# The biaxial strain in the (100) plane at which TiSi (Pnma) reaches a target maximum zone-centre phonon frequency without LO shift

We look for the biaxial strain in the (100) plane that brings the maximum zone-centre phonon frequency without LO shift of TiSi (Pnma) to 457 cm⁻¹ within 1 cm⁻¹, calculating with PET-MAD-S 1.6 in UPET. Within this protocol, a run can be made at each of -0.8, 0, +0.8 and +1.6 %, and at no setting outside this list.

A first calculation at 0 % returns 448 cm⁻¹. Since the result is too low and the direction of change is not yet known, a second setting, -0.8 %, is tested. It gives 457 cm⁻¹. The result lies close enough to the target of 457 cm⁻¹, and the search stops after two runs.